The question here is at which share of Al replaced by Ag the maximum zone-centre vibration frequency of Al (fcc) reaches 202.53 cm⁻¹, within 7.00 cm⁻¹. Calculations with PBEsol in VASP 6.6.1 are used to answer it. Within this work, runs are possible at 0, 25, 50, 75 and 100 % and at no other settings.

First, 0 % is tried, giving 322.67 cm⁻¹.
A value that is too high at an end of the range leaves just one direction to go. So the search moves to 25 %. This run gives 286.38 cm⁻¹.
A straight line through the last two runs reaches the target at about 83 %. The nearest available setting is 75 %, and it gives 206.66 cm⁻¹.
This is within the tolerance, so the search ends here.